Target density of MgZnO2 (R3m): scan over biaxial strain in the (10-10) plane

Calculations with PET-OMAD-S in UPET were run for MgZnO2 (R3m) to find the biaxial strain in the (10-10) plane giving a density of 4.320 g/cm³, within 0.005 g/cm³. Calculations were possible only at -2.25, -1.5, -0.75 and 0 %, so the search was restricted to these settings.

At -2.25 %, the first calculation gave 4.353 g/cm³. So far the value had been too high. It is established that stretching a crystal usually lowers its density, so -1.5 % was chosen for the next run, and it gave 4.319 g/cm³. That result was close enough to 4.320 g/cm³, so the search stopped after two runs.